**Searching among crystals that contain silver for a crystal with a prescribed density**

The task is to identify, among 11 crystals that contain silver, a crystal whose density equals 13.722 g/cm³ within 0.300 g/cm³. Calculations are performed with PBEsol in the unnamed code for one candidate at a time.

Already available for every candidate is the mean atomic mass, listed in the following table.

```
candidate      structure  mean atomic mass (u)
InAgS2            Pna2_1                  71.7
Cs2YAgBr6          Fm-3m                  94.2
Ga2CuAgTe2Se2         C2                  90.5
AlAgHg2Te4         I-42m                 130.8
K5AgS3             P-62m                  44.4
CuAg3Pd2Sn2         Amm2                 104.7
Sc2CuAgS4          I-42m                  48.7
AgPdSnSb            P3m1                 113.7
Ag2Au               R-3m                 137.6
NiAg                R-3m                  83.3
ZnCuAgSiTe4          I-4                  96.9
```

In earlier results for crystals that contain silver, those with a higher mean atomic mass have mostly shown a higher density too, and the selection of candidates relies on this.

The calculation for Sc2CuAgS4, the first candidate, yields 3.745 g/cm³. Since the result lies below the target, we turn to a crystal with a higher mean atomic mass, namely Ag2Au at 137.6 u. It gives 13.644 g/cm³. The crystal therefore matches the target within the tolerance and is the one the search was looking for.